### Which of the crystals of space group P4bm has the wanted formation energy

Which of 11 crystals of space group P4bm has a formation energy of -2.60 eV/atom, within 0.03 eV/atom? The formation energy is calculated for one candidate at a time, with PBE+U in VASP. For each candidate, earlier calculations provide the volume per atom. These values are given in the table.

| candidate | volume per atom (Å³) |
|---|---|
| Sr2CrGe2O8 | 15.28 |
| V3Tl2O8 | 18.00 |
| Rb2V2MnO8 | 18.02 |
| Cr3Hg2O8 | 22.93 |
| V2MnTl2O8 | 17.74 |
| Sr2MnSi2O8 | 13.83 |
| Rb2V3O8 | 18.30 |
| Na2MnP2O8 | 13.18 |
| Ca2VGe2O8 | 14.66 |
| Ba2CrSn2O8 | 18.46 |
| Sr2VGe2O8 | 15.36 |

Among crystals of space group P4bm, a larger volume per atom mostly goes with a higher formation energy. This follows from earlier results and guides the search.

We start with Sr2CrGe2O8, which gives -2.47 eV/atom. This is too high, so the next candidate has a smaller volume per atom: Ca2VGe2O8, with 14.66 Å³. It gives -2.58 eV/atom. This is the crystal we were looking for. No more candidates are needed.